We search 14 point defects in crystals that contain lithium for a substitution energy of 2.3 eV. The tolerance is 0.2 eV. Candidates are calculated one after the other with PBEsol in VASP 6.6.1. Earlier calculations give the change in volume per atom of each candidate:

| candidate | crystal structure | defect | change in volume (%) |
|---|---|---|---|
| KLiTe | P4/nmm | Pb-doped, +1.5% biaxial strain in the (001) plane, cell of 24 atoms | 3.39 |
| Li2NbAsO6 | R3 | W-doped, cell of 40 atoms | 0.96 |
| Li2NbOsO6 | R-3 | Bi-doped, cell of 40 atoms | 2.26 |
| CaLiSb | P4/nmm | Se-doped, +1% biaxial strain in the (001) plane, cell of 24 atoms | -1.12 |
| Li3NbS4 | P-43m | Cu-doped, cell of 32 atoms | -2.98 |
| LiPd | CsCl type | Ni-doped, cell of 32 atoms | -0.87 |
| SrLiTiH6 | F-43m | V-doped, cell of 36 atoms | -1.01 |
| Li3AlGa2O6 | C2/m | Zn-doped, cell of 48 atoms | 2.65 |
| LiFeP | P4/nmm | As-doped, cell of 24 atoms | 1.14 |
| LiBi | P4/mmm | Sb-doped, cell of 32 atoms | -0.53 |
| LiCrPBr | P3m1 | Te-doped, cell of 36 atoms | 0.72 |
| LiBr | rock salt | Cl-doped, cell of 32 atoms | -1.12 |
| LiCdPt6 | P4/mmm | Ag-doped, cell of 32 atoms | -0.45 |
| Li2SiO3 | Cmc2_1 | Ge-doped, cell of 36 atoms | 1.36 |

In earlier results for point defects in crystals that contain lithium, a higher substitution energy mostly comes with a larger change in volume per atom. Candidates are chosen with this in mind.

The first candidate is Bi-doped Li2NbOsO6. Its substitution energy comes out at 6.3 eV. Since the value is too high, we try Se-doped CaLiSb. Its change in volume per atom of -1.12 % is smaller. The result is -0.4 eV. Linear estimate: a change in volume per atom of about 0.24 %. Nearest remaining candidate: Te-doped LiCrPBr, at 0.72 %. Result: 1.4 eV. A straight line gives about 1.64 % for the change in volume per atom. Among the remaining crystals, Ge-doped Li2SiO3 (1.36 %) is nearest. The result is 3.5 eV. A straight line through the last two results puts the target at a change in volume per atom of about 0.99 %. Of the remaining candidates, W-doped Li2NbAsO6 comes nearest, at 0.96 %. It gives 2.4 eV. W-doped Li2NbAsO6 meets the target of 2.3 eV with 2.4 eV. This took five runs.